We look for the thickness of a film with (100) faces that gives InCd2CuS4 (I-42m) a minimum direct gap of 1.605 eV, within 0.020 eV. Each run is an r2SCAN calculation in VASP 6.6.1. Runs were possible at a fixed set of settings only. These were 5.6, 8.5, 11.3 and 14.1 Å.

The search begins at 8.5 Å, with a result of 1.470 eV.

This falls short of the target. A single run cannot show the trend, so we test 5.6 Å. It gives 1.593 eV. This is close enough to the target of 1.605 eV. The search stops after two runs.